VNi2 (Immm): setting the density by adjusting the biaxial strain in the (100) plane

The question was at which biaxial strain in the (100) plane the density of VNi2 (Immm) reaches 8.538 g/cm³, to within 0.007 g/cm³. I've tried to answer it with PET-OMAD-S calculations in UPET. Bear in mind that the only settings available for runs are -1.5, -1, -0.5 and 0 %.

At 0 %, the starting point, the result was 8.487 g/cm³. So far the value had come out too low. As stretching a crystal usually lowers its density, the sensible next step was -0.5 %, and that run gave 8.536 g/cm³. That falls within the tolerance, so no further runs were needed.